The search covers 13 crystals that contain aluminium. The goal is a bulk modulus of 193.04 GPa within 6.00 GPa, calculated for each candidate in turn with PET-OMat-S in UPET 0.3.1.

Earlier calculations give the formation energy for every candidate. We collect these values in the following table.

<table>
<tr><th>candidate</th><th>structure</th><th>formation energy (eV/atom)</th></tr>
<tr><td>Sc4AlN5</td><td>I4/m</td><td>-1.755</td></tr>
<tr><td>Al8Fe4CoNi3</td><td>Pm-3m</td><td>-0.500</td></tr>
<tr><td>AlGa5Bi6</td><td>Cm</td><td>0.059</td></tr>
<tr><td>AlGaBiP</td><td>Pmm2</td><td>-0.118</td></tr>
<tr><td>Al2GaN3</td><td>I-4m2</td><td>-1.133</td></tr>
<tr><td>Al3Co4Si</td><td>R3</td><td>-0.491</td></tr>
<tr><td>Al6CoNi3</td><td>P3m1</td><td>-0.575</td></tr>
<tr><td>V2Al</td><td>P4_2/mnm</td><td>-0.161</td></tr>
<tr><td>InAlN2</td><td>P3m1</td><td>-0.594</td></tr>
<tr><td>AlNiCu2</td><td>R-3m</td><td>-0.022</td></tr>
<tr><td>YAl8Ni4</td><td>I4/mmm</td><td>-0.601</td></tr>
<tr><td>AlWN2</td><td>P3m1</td><td>-0.696</td></tr>
<tr><td>AlGa7Au4</td><td>Amm2</td><td>-0.266</td></tr>
</table>

Among crystals that contain aluminium, those with a higher formation energy mostly have a lower bulk modulus in earlier results, and this guides our choice. YAl8Ni4 comes first, with a bulk modulus of 118.07 GPa. Too low, so you choose Al2GaN3, whose formation energy is lower at -1.133 eV/atom. The calculation gives 183.04 GPa. Since the value falls short of the target, Sc4AlN5 comes next, with a lower formation energy of -1.755 eV/atom. It gives 200.49 GPa. After three runs, the search stops. The results and the search rule put the formation energy of the wanted crystal between -1.755 eV/atom and -1.133 eV/atom. No untried candidate falls in this window, so the search returns no crystal. Of all results, Sc4AlN5 comes closest, with 200.49 GPa.